Which of 13 crystals that contain palladium has a maximum atomic spin moment of 2.20 μB within 0.10 μB? Candidates calculated in turn with r2SCAN using VASP 6.6.1. Geometry from a prior relaxation with PBEsol. Known values of density of states near the Fermi level from previous calculations, per candidate:

```
candidate          DOS within 0.2 eV of the Fermi level (states/eV per atom)
Ni2CuAgPd2 (Amm2)                                                      0.825
CoCuPdPt (Pmmm)                                                        0.617
Co4PdPt5 (P4/m)                                                        0.962
FeCo2Pd (Pmmm)                                                         0.855
Mn2NiPdSb2 (R3m)                                                       0.292
CoNiPd2 (P3m1)                                                         1.085
Fe2Pd (I4/mmm)                                                         0.798
MnFeCoPd (P4mm)                                                        0.644
Ni3PdPt4 (P4mm)                                                        0.879
Fe2PdPt (Cmmm)                                                         0.578
Co5Pd3 (Pm)                                                            0.696
FeNi2Pd (R3m)                                                          0.927
Fe2CoPd (Pmmm)                                                         0.775
```

Earlier results for crystals that contain palladium show that a higher density of states near the Fermi level mostly goes with a smaller maximum atomic spin moment. This guides the choice of candidates here.

1. The first candidate, Fe2Pd, gives 3.00 μB.
2. Above target, so higher density of states near the Fermi level next: Co4PdPt5, density of states near the Fermi level 0.962 states/eV per atom, gives 2.20 μB.

This is the crystal sought. Search closed.